The question is which of 14 crystals that contain silicon has a mean nearest-neighbour distance of 1.81 Å, within 0.03 Å. I calculate the mean nearest-neighbour distance with MS2 in VASP, one candidate at a time.

I start from the known mean atomic mass of the candidates, listed here.

| candidate | structure | mean atomic mass (u) |
|---|---|---|
| SiGe | zinc blende | 50.4 |
| Si3As4 | Fd-3m | 54.8 |
| SiO2 | rutile | 20.0 |
| SiGe | P-3m1 | 50.4 |
| HfCo2Si2 | I4/mmm | 70.5 |
| Ta2W2Si3Ge | Pmm2 | 110.8 |
| Si7GeSn2 | Imm2 | 50.7 |
| ZrTiSi4 | F222 | 41.9 |
| V3Si | Pm-3n | 45.2 |
| TiSiO4 | P2/c | 23.3 |
| Si3Ge5Sn2 | I-4m2 | 68.5 |
| IrSi | CsCl type | 110.2 |
| HfMoSi | P-62m | 100.8 |
| ScAlSi2O7 | C2 | 21.8 |

The choice follows a trend from earlier results for crystals that contain silicon: a higher mean atomic mass mostly comes with a larger mean nearest-neighbour distance. My first calculation is for IrSi and gives 2.57 Å. Too high, so I move to a lower mean atomic mass. ZrTiSi4 has 41.9 u and comes out at 2.59 Å. The value for ZrTiSi4 moves away from the target, which shows that the mean atomic mass is not the whole story. Since the result lies above the target, I pick SiO2, whose mean atomic mass is lower at 20.0 u. It gives 1.76 Å. The linear estimate from the last two results points to a mean atomic mass of about 21.3 u. ScAlSi2O7 is nearest among those left, with 21.8 u, and comes out at 1.69 Å. ScAlSi2O7 breaks the rule of thumb and lands further from the target. The mean atomic mass is only part of it. Since the result lies below the target, I pick TiSiO4, whose mean atomic mass is higher at 23.3 u. It gives 1.81 Å. It falls within the tolerance, so this crystal is the one, found after five runs.